For SiC (P6_3mc), the pressure is sought at which the maximum zone-centre phonon frequency without LO shift equals 935.72 cm⁻¹ within 1.00 cm⁻¹. The search uses PBEsol as implemented in Quantum ESPRESSO. Only the settings 0, 2, 4 and 6 GPa are available for these runs.

The first run, at 2 GPa, gives 918.78 cm⁻¹.
The value is too low. With only one point there is no indication of direction, so a second run follows at 6 GPa, giving 935.62 cm⁻¹.
The target is reached to within tolerance, and the search ends.